The task is to find, among 16 films that contain sulfur, one with an ionisation energy of 5.374 eV ± 0.080 eV. Candidates are calculated one after another with PBEsol in VASP.

Before the search starts, the mean nearest-neighbour distance of the candidates is already available from earlier calculations. The values are collected here.

\begin{tabular}{lrrr}
\hline
candidate & crystal structure & film & mean nearest-neighbour distance (Å) \\
\hline
NaYS2(11-20) & R-3m & 5.9 Å & 2.6656 \\
HfSO(001) & P2\_13 & 5.6 Å & 2.0920 \\
ZrS2(010) & P2\_1/c & 12.7 Å & 2.4694 \\
ZrHfSO3(010) & – & 10 Å, S at the surface & 2.1692 \\
Bi2SO2(100) & I4/mmm & 3.8 Å & 2.2510 \\
ScCuS2(11-20) & P3m1 & 7.4 Å & 2.2825 \\
Zn4SeS3(11-20) & P3m1 & 7.7 Å & 2.2808 \\
PbSnS2(100) & C2/m & 8.2 Å & 2.6456 \\
OsS2(001) & Pa-3 & 8.4 Å & 2.2395 \\
Ag2GeS3(100) & Cmc2\_1 & 17.5 Å & 2.2954 \\
Zn3Hg2SeS4(010) & Imm2 & 4.0 Å & 2.3057 \\
Zn3SeS2(11-20) & R3m & 3.9 Å & 2.2632 \\
Na4SeS(101) & P4/mmm & 11.5 Å & 2.8297 \\
Hf3Sn3Te2S10(110) & – & 8 Å, Te at the surface & 2.4761 \\
Be3HgSe2S2(11-20) & R3m & 7.3 Å & 2.1572 \\
Li2S(110) & antifluorite & 8.0 Å & 2.3887 \\
\hline
\end{tabular}

The choice of candidates is guided by a trend seen in earlier results for films that contain sulfur: where the mean nearest-neighbour distance is larger, the ionisation energy is mostly lower. We start with HfSO(001). Its ionisation energy comes out as 5.709 eV. The result lies above the target, which points to a larger mean nearest-neighbour distance. The next candidate is Be3HgSe2S2(11-20), with 2.1572 Å, and it gives 5.584 eV. Assuming a linear relation through the last two results, the target corresponds to a mean nearest-neighbour distance of about 2.2667 Å. The remaining candidate closest to this is Zn3SeS2(11-20), with a mean nearest-neighbour distance of 2.2632 Å, and it yields 6.126 eV. With Zn3SeS2(11-20) the value moved away from the target, contrary to the rule of thumb. The mean nearest-neighbour distance evidently does not decide everything, and the search goes on. Because the last result exceeds the target, ZrS2(010) is taken next for its larger mean nearest-neighbour distance of 2.4694 Å. Its result is 4.132 eV. A straight line through the last two results puts the target at a mean nearest-neighbour distance of about 2.3410 Å. Of the remaining candidates, Zn3Hg2SeS4(010) comes nearest (2.3057 Å), and it gives 5.366 eV. With this the search is complete. This crystal meets the target of 5.374 eV within the tolerance.